Screening crystals of three elements by minimum direct gap

The question is which of 10 crystals of three elements comes within 0.090 eV of a minimum direct gap of 0.584 eV. Calculations with rSCAN in GPAW check one candidate at a time. These calculations use structures relaxed earlier with r2SCAN. The mean atomic mass of each candidate, known beforehand, appears below.

```
candidate  structure  mean atomic mass (u)
LiInSe2        P-4m2                 69.93
Pb6SeS5         P2/m                123.54
GaAuO2      P6_3/mmc                 74.67
NbAlO4         P-4m2                 30.65
VAlFe2       Heusler                 47.40
Ba3WO6           R-3                 69.18
YNbO4          P-4m2                 40.97
VAg3Se4        I-43m                 86.30
Pb3Te2Se       P-3m1                159.30
Tl3AsS3          R3m                112.03
```

Among crystals of three elements, earlier results show that a higher mean atomic mass mostly goes with a smaller minimum direct gap. This guides the choice.

The first calculation treats YNbO4 and yields 2.489 eV.

The result exceeds the target. We move to a higher mean atomic mass and pick Tl3AsS3 (112.03 u), which gives 1.349 eV.

Since the value is too high, we choose Pb6SeS5, whose mean atomic mass is higher at 123.54 u. Its result is 0.582 eV.

The result matches the target of 0.584 eV within the tolerance. This is the crystal the search looks for.